Finding the biaxial strain in the (100) plane that gives Al2Ni (C2/m) a chosen mean nearest-neighbour distance

Let's find the biaxial strain in the (100) plane at which the mean nearest-neighbour distance of Al2Ni (C2/m) hits 2.4863 Å, within 0.0008 Å. We use GPAW with PBEsol for each run. The settings we can run are -1.5, -0.75, 0, +0.75 and +1.5 %, and those are the only ones available to us.

Starting at 0 %, we get 2.4758 Å. The value is below the target, and one point doesn't show us the direction. A second run at +0.75 % gives 2.4723 Å. A straight line through the two most recent points crosses the target at about -2.25 %. Running at the nearest setting, -1.5 %, gives 2.4861 Å. This is close enough to 2.4863 Å, and we can stop after three runs.